For MgF2 (Pa-3), the pressure is sought at which the band gap equals 7.223 eV to within 0.060 eV. The band gap is calculated with PBEsol using SIESTA. No settings other than 0, 5, 10 and 20 GPa could be computed in this series.

Starting at 20 GPa, the calculation yielded 7.738 eV. Because the first run was made at the extreme setting and its result was too high, the search can proceed in one direction only. The run at 5 GPa followed and gave 6.962 eV. The last two results, joined by a straight line, indicate roughly 10.0 GPa. At 10 GPa, the closest setting, the result was 7.242 eV. This result falls within the accepted tolerance around the target of 7.223 eV. No further setting was tested.